Calculations with MACE-MPA-0 in MACE determine the maximum zone-centre phonon frequency without LO shift of 11 crystals of space group P-3m1, one at a time, until one comes to 790 cm⁻¹, within 10 cm⁻¹.

For each candidate, the mean nearest-neighbour distance is known from earlier calculations:

```
candidate   mean nearest-neighbour distance (Å)
CrMo2N3                                    2.12
TiAg2HgO4                                  2.09
TiCdAg2O4                                  2.08
K2HfPbO4                                   2.31
W2MoO9                                     1.93
Al2GaIn3O9                                 1.98
ZrSn2Pb3O9                                 2.21
LuInCu2O4                                  1.95
Ba2MnSiS6                                  2.54
LaScO3                                     2.24
Li2InRhO4                                  1.88
```

For crystals of space group P-3m1, earlier results link the mean nearest-neighbour distance to the maximum zone-centre phonon frequency without LO shift: where the mean nearest-neighbour distance is larger, the maximum zone-centre phonon frequency without LO shift is mostly lower. The choice of candidates follows this.

LuInCu2O4 comes first and gives a maximum zone-centre phonon frequency without LO shift of 672 cm⁻¹.

This is too low, so a crystal with a smaller mean nearest-neighbour distance is next: Li2InRhO4, at 1.88 Å. It gives 788 cm⁻¹.

The crystal matches the target of 790 cm⁻¹. The search ends after two runs.